To identify a crystal with a band gap of 3.664 eV (tolerance 0.090 eV) among 15 crystals that contain phosphorus, candidates were calculated sequentially with r2SCAN in the unnamed plane-wave code.

Values of formation energy for each candidate, from earlier calculations, are listed below.

<table>
<tr><th>candidate</th><th>structure</th><th>formation energy (eV/atom)</th></tr>
<tr><td>Mo2PN</td><td>P-6m2</td><td>-0.43</td></tr>
<tr><td>Mg2GeSnAs3P</td><td>P1</td><td>-0.39</td></tr>
<tr><td>Al3InSbAs2P</td><td>Amm2</td><td>-0.15</td></tr>
<tr><td>Si3P4</td><td>Fd-3m</td><td>-0.01</td></tr>
<tr><td>Al2In3P5</td><td>Imm2</td><td>-0.52</td></tr>
<tr><td>Ta2NbP3</td><td>P-62c</td><td>-0.47</td></tr>
<tr><td>Ga4SbP3</td><td>P-43m</td><td>-0.39</td></tr>
<tr><td>In2PN</td><td>P-4m2</td><td>-0.07</td></tr>
<tr><td>Mg3P2</td><td>Ia-3</td><td>-0.82</td></tr>
<tr><td>AlB5As2P4</td><td>Cm</td><td>-0.24</td></tr>
<tr><td>Al4In3As4P3</td><td>R3m</td><td>-0.52</td></tr>
<tr><td>AlGaP2S8</td><td>C2</td><td>-0.57</td></tr>
<tr><td>Ga2SnPbAs2P2</td><td>Cm</td><td>-0.05</td></tr>
<tr><td>Cs2AgPBr6</td><td>P4/mmm</td><td>-1.16</td></tr>
<tr><td>TaNbP2O10</td><td>P4mm</td><td>-2.74</td></tr>
</table>

Earlier results for crystals that contain phosphorus show that those with a higher formation energy mostly have a smaller band gap. This guides the choice of candidates. First run: AlB5As2P4, with a band gap of 0.985 eV. Since the value is below the target, Cs2AgPBr6 is chosen next for its lower formation energy of -1.16 eV/atom. It yields 0.000 eV. The result for Cs2AgPBr6 does not follow the trend in formation energy. The search is continued with this in mind. Since the value is below the target, TaNbP2O10 is chosen next for its lower formation energy of -2.74 eV/atom. It yields 3.707 eV. This is the required crystal. The search is complete after three runs.